Suppose we need the mean nearest-neighbour distance of La2Ni3 (Cmce) to be 2.6159 Å, to within 0.0006 Å. At which strain along [001] under uniaxial stress does that happen? Calculations with LDA in CP2K can tell us. For this question, the allowed settings are -1, 0, +1 and +2 %. A run at any other setting is not possible.

Starting at −1 %, the result is 2.6212 Å.

The first run already used a setting at the end of the range, and its value came out too high. That leaves only the settings on one side of it, so the next run uses +1 %. It gives 2.6156 Å.

Since this lies within the tolerance, no further runs are needed.

An interpolation between the runs suggests that exactly 2.6159 Å lies at about +0.89 %.